This search asks which share of S replaced by As gives MgS (rock salt) a lattice parameter a of 5.2381 Å, within 0.0020 Å. The calculations are done with r2SCAN in VASP. Runs can be done at 0, 3.7, 6.25 and 12.5 %, but not at any setting in between or beyond.

The search begins at 3.7 %, with a result of 5.2070 Å.

We are below the target, and with only one run we cannot say which way to go. Trying 6.25 % gives 5.2159 Å.

From a straight line through the two latest results, the target should be reached at about 12.6 %. Running at 12.5 %, the nearest option, gives 5.2368 Å.

That is close enough to the target of 5.2381 Å, so the search ends after three runs.

The following table gathers the runs above, listed in the sequence in which they were performed.

| share replaced (%) | a (Å) |
|---|---|
| 3.7 | 5.2070 |
| 6.25 | 5.2159 |
| 12.5 | 5.2368 |